This record follows a search for the biaxial strain in the (0001) plane that brings the mean nearest-neighbour distance of NbW3Te4S4 (P3m1) to 2.5273 Å, within 0.0010 Å. All runs used r2SCAN+D3(BJ) in VASP. Results can be looked up for the settings -1.2, 0, +1.2 and +2.4 %, but not for any intermediate setting.

A first calculation at 0 % yields 2.5357 Å.

Given that the value is too high and that stretching a crystal usually moves its atoms apart, the appropriate next setting is -1.2 %. It yields 2.5277 Å.

This meets the target within the tolerance. In total the search took two runs.